The task: find the thickness of a film with (110) faces at which FeSi (CsCl type) has a work function of 4.80 eV, within 0.01 eV. We calculate with HSE06 in the unnamed plane-wave code. The calculations start from crystal structures that r2SCAN has already relaxed. We treat the settings as a discrete list: 5.8, 9.7, 13.5 and 17.4 Å. A run at any value outside this list is not possible.

A first calculation at 9.7 Å gives 4.87 eV.

The value lies above the target. A single run gives no direction, so we add a second run at 13.5 Å, which gives 4.94 eV.

This step takes us further from the target, so we try 5.8 Å on the opposite side. It gives 4.80 eV.

We are now within the tolerance, so no further run is needed. The search takes three runs in total.

All runs from the steps above appear below, listed in the order we made them.

<table>
<tr><th>thickness (Å)</th><th>work function (eV)</th></tr>
<tr><td>9.7</td><td>4.87</td></tr>
<tr><td>13.5</td><td>4.94</td></tr>
<tr><td>5.8</td><td>4.80</td></tr>
</table>